**Maximum zone-centre phonon frequency without LO shift among crystals of four elements**

We search 15 crystals of four elements for a maximum zone-centre phonon frequency without LO shift of 617 cm⁻¹, within 20 cm⁻¹, calculating one candidate at a time with PBE in VASP. Values of the mean nearest-neighbour distance for all candidates were available from earlier calculations and are collected below.

```
candidate,structure,mean nearest-neighbour distance (Å)
TaSiSnC,Pmm2,2.15
ZrMoCN,P3m1,2.23
Na2InCuP2,P-4m2,2.73
CsAu3AsCl,P3m1,2.66
AlGaIn3Sb5,Cm,2.77
CaFe2AsP,I4mm,2.40
SiGe2SnO8,P2,1.85
Ge2SnTeSe2,P3m1,2.80
Al2BP2N,P3m1,1.96
ScAl2BiO6,R3,1.97
Al3Ga3AsP5,Pmm2,2.39
TiGe2SnO6,R3m,1.96
Ba3Nb2ZnO9,P-3m1,2.18
ScAl2InN4,P-42m,1.98
MnAlInCu,P4mm,2.65
```

Earlier results for crystals of four elements show that those with a larger mean nearest-neighbour distance mostly have a lower maximum zone-centre phonon frequency without LO shift. This trend guides the choice of candidates. The search begins with ScAl2InN4. Its maximum zone-centre phonon frequency without LO shift is 651 cm⁻¹. Above the target, the search moves to a larger mean nearest-neighbour distance and takes TaSiSnC (2.15 Å). This gives 806 cm⁻¹. Contrary to the rule of thumb, TaSiSnC lies further from the target. The mean nearest-neighbour distance alone does not decide the result, and the search goes on. Being above the target, this calls for a larger mean nearest-neighbour distance. CaFe2AsP, at 2.40 Å, gives 401 cm⁻¹. A straight line through the last two results puts the target at a mean nearest-neighbour distance of about 2.27 Å. Of the remaining candidates, ZrMoCN comes nearest (2.23 Å) and gives 607 cm⁻¹. With a result inside the tolerance, this is the crystal sought, found after four runs.